**Search over biaxial strain in the (0001) plane for a wanted in-plane stress in Ru2B3 (P6_3/mmc)**

Runs with LDA in VASP are to find the biaxial strain in the (0001) plane at which the in-plane stress of Ru2B3 (P6_3/mmc) is −3.016 GPa, within 0.700 GPa. Choice of setting is restricted to -1, -0.5, +0.5 and +1 %.

Run 1, at +1 %, gives 6.262 GPa. Value too high. Because more stretching needs more tensile stress, the search moves to −0.5 %. Result: −3.395 GPa. The target of −3.016 GPa is met within tolerance, so the search stops here. For exactly −3.016 GPa, interpolation between runs gives about −0.441 %.